At which biaxial strain in the (010) plane does the minimum direct gap of Cu2SiS3 (Cmc2_1) reach 1.65 eV, within 0.01 eV? We answer this with r2SCAN calculations in the unnamed plane-wave code. Only a fixed set of settings can be used. These are 0, +0.75, +1.5 and +2.25 %.

At 0 %, the first run gives 1.76 eV.

The first setting lies at the end of the range. Its value is too high. So the search continues on the one side that is left, with +1.5 %. This gives 1.65 eV. That is within the tolerance, so the search stops here.